**Minimum direct gap of AgCl (rock salt) as a function of pressure**

The minimum direct gap of AgCl (rock salt) was to be brought to 3.38 eV, within 0.01 eV, by choice of the pressure. The runs used LDA in VASP. Only the settings 0, 2, 4 and 6 GPa were available for the runs.

The first run, at 0 GPa, gave 3.19 eV. After the first run at an extreme setting gave a value that was too low, the search was limited to settings on one side. The result for 2 GPa was 3.26 eV. The last two runs, joined by a straight line, met the target near 5.4 GPa. The next run used 6 GPa, as near as was available, and gave 3.43 eV. From the last two runs, a linear estimate pointed to about 4.8 GPa. At 4 GPa, the nearest setting available, the result was 3.38 eV. This was within the tolerance, and the search ended after four runs.